## Which of the crystals that contain zinc has the effective electron mass we want?

I look among 11 crystals that contain zinc for one with an effective electron mass of 0.28 mₑ, within 0.03 mₑ. Each candidate is calculated separately with PBEsol+U in VASP. All calculations start from structures relaxed with another method, r2SCAN. Earlier calculations give the band gap for each candidate, as listed here.

<table>
<tr><th>candidate</th><th>structure</th><th>band gap (eV)</th></tr>
<tr><td>Zn5CdS6</td><td>P3m1</td><td>1.624</td></tr>
<tr><td>Zn3WN4</td><td>Pmn2_1</td><td>2.797</td></tr>
<tr><td>ZnIn4P4S</td><td>R3m</td><td>0.516</td></tr>
<tr><td>SrZn2O3</td><td>Immm</td><td>1.808</td></tr>
<tr><td>Zn2BeSe2S</td><td>P3m1</td><td>2.052</td></tr>
<tr><td>MgZnSeS</td><td>P3m1</td><td>2.079</td></tr>
<tr><td>Zn2SeS</td><td>R3m</td><td>1.770</td></tr>
<tr><td>Zn6WMoN8</td><td>Pm</td><td>2.400</td></tr>
<tr><td>ZnAl2O4</td><td>spinel</td><td>4.301</td></tr>
<tr><td>Zn2Cd4Se3S3</td><td>P3m1</td><td>0.706</td></tr>
<tr><td>Li2ZnSnS4</td><td>Pc</td><td>2.296</td></tr>
</table>

Earlier results for crystals that contain zinc show that those with a larger band gap mostly have a larger effective electron mass. I use this to choose the next candidate.

My first calculation is for ZnAl2O4, which gives 0.35 mₑ. Too high. The next candidate should have a smaller band gap, so I pick Zn3WN4 (2.797 eV), which gives 0.87 mₑ. The result for Zn3WN4 moved away from the target, against the rule of thumb, so band gap is not all that counts. I continue the search. I need a lower value, so I go to a crystal with a smaller band gap. For Zn5CdS6, with 1.624 eV, I get 0.17 mₑ. By a straight line through the two latest results, the target should lie at a band gap near 1.808 eV. The remaining crystal closest to this is SrZn2O3 (1.808 eV). Its result is 0.27 mₑ. It matches the target of 0.28 mₑ within the tolerance, so this is the crystal I was looking for.